Among 12 crystals that contain phosphorus, the search looks for a volume per atom of 25.33 Å³, within 0.50 Å³. Each candidate is calculated in turn with LDA in Quantum ESPRESSO. Already available for all candidates is the mean atomic mass:

| candidate | mean atomic mass (u) |
|---|---|
| Ga3As2P (P3m1) | 65.00 |
| PNO (I2_12_12_1) | 20.33 |
| GaSb2AsP2 (P3m1) | 75.02 |
| GaBSbP (P3m1) | 58.32 |
| GePbAsP (R3m) | 96.43 |
| YRu2P2 (I4/mmm) | 70.60 |
| La4MgP4O (P-43m) | 71.98 |
| NaZnP (P4/nmm) | 39.78 |
| In3AsP2 (P3m1) | 80.22 |
| HfTiPC (P4/mmm) | 67.34 |
| Ga2AsP (P3m1) | 61.34 |
| Al2PN (Pmn2_1) | 24.74 |

Guide for crystals that contain phosphorus, from earlier results: a higher mean atomic mass mostly comes with a larger volume per atom.

For NaZnP, the first candidate, the result is 17.50 Å³. To bring the value up, La4MgP4O follows, whose mean atomic mass of 71.98 u is higher. Result: 23.30 Å³. The last two results, on a straight line, call for a mean atomic mass near 83.25 u. In3AsP2 comes closest with 80.22 u and gives 25.52 Å³. The match to 25.33 Å³ identifies this crystal as the one sought. Three runs were made in all.